Search for the share of Sr replaced by Ca at which Sr2TiPbO6 (I4/m) reaches a target mean nearest-neighbour distance

Which share of Sr replaced by Ca gives Sr2TiPbO6 (I4/m) a mean nearest-neighbour distance of 2.0986 Å, within 0.0020 Å? This is determined with PBEsol in VASP 6.6.1. The available settings are limited to 0, 25, 50, 75 and 100 %.

At 50 % the result is 2.0811 Å. The result lies below the target, and a single run gives no direction. The run at 0 % gives 2.0987 Å. That is close enough to the target, so the search stops here. Between the runs, 2.0986 Å is reached at about 0.3 % by interpolation.